# The biaxial strain in the (001) plane needed for a set minimum optical phonon frequency of AlRu (CsCl type)

For AlRu (CsCl type), find the biaxial strain in the (001) plane that gives a minimum optical phonon frequency of 304 cm⁻¹, within 1 cm⁻¹. Method PBEsol, program VASP 6.6.1. Runs are possible only at -2, -1, +1 and +2 %.

The first setting, -1 %, gives 327 cm⁻¹. Too high. A second run at +2 % shows which way to go. It gives 304 cm⁻¹. +2 % meets the target: 304 cm⁻¹, against 304 cm⁻¹, after two runs.